Finding the share of S replaced by Se that gives CdS (zinc blende) the wanted lattice parameter a

For CdS (zinc blende), I look for the share of S replaced by Se that brings the lattice parameter a to 5.9670 Å, with a tolerance of 0.0100 Å. Each run is a PBEsol calculation in VASP 6.6.1. I can only run the calculation at the following settings: 0, 25, 50, 75 and 100 %.

A run at 0 % comes first, and it yields 5.8324 Å. At the extreme setting I started from, the result was too low. With just one direction left open, 25 % is next, and it gives 5.8968 Å.

From the last two runs, a straight line suggests about 52 %. I take 50 %, the nearest available setting, which gives 5.9611 Å. This is within the tolerance, so the search ends here.